The search seeks, among 9 crystals that contain aluminium, one with a shear modulus of 19 GPa to within 4 GPa, calculating each candidate in turn with PBEsol in Quantum ESPRESSO 7.5.

For each candidate, the formation energy from earlier calculations is as follows.

| candidate | structure | formation energy (eV/atom) |
|---|---|---|
| Al2GaB3N6 | P31m | −0.90 |
| Al2GaSb2As | I-4m2 | −0.20 |
| AlIn2Si3C3N3 | P31m | −0.38 |
| NbAlO4 | P2/c | −2.90 |
| Al3BP2N2 | P-4m2 | −0.78 |
| AlIn4Sb5 | I-4m2 | −0.07 |
| Al4Ni3Pt | Im-3m | −0.71 |
| AlCd2AgSe4 | I-42m | −0.56 |
| Al3In2As3P2 | R3m | −0.35 |

Candidates are selected according to a trend among crystals that contain aluminium: earlier results show that a higher formation energy mostly goes with a lower shear modulus.

AlIn2Si3C3N3 is taken first and gives 113 GPa.

To lower the result, AlIn4Sb5, with a higher formation energy of −0.07 eV/atom, is calculated next: 22 GPa.

This crystal meets the criterion, and the search concludes after two runs.